We looked for the share of Si replaced by Ge at which Si2SnC3 (P3m1) has a band gap of 0.919 eV, to within 0.030 eV, using TPSS in VASP 6.6.1. All calculations started from structures that had been relaxed with PBEsol. Only the settings 0, 16.7, 50, 83.3 and 100 % were available for the runs.

A first run was made at 83.3 % and gave 1.117 eV.

Because the value was too high and one run gave no direction, we made a second run at 16.7 %. It came out at 0.719 eV.

The last two runs, joined by a straight line, pointed to about 50 %. The next run was at 50 %, the nearest available setting, and gave 0.902 eV.

It lay within the tolerance, and the search stopped there.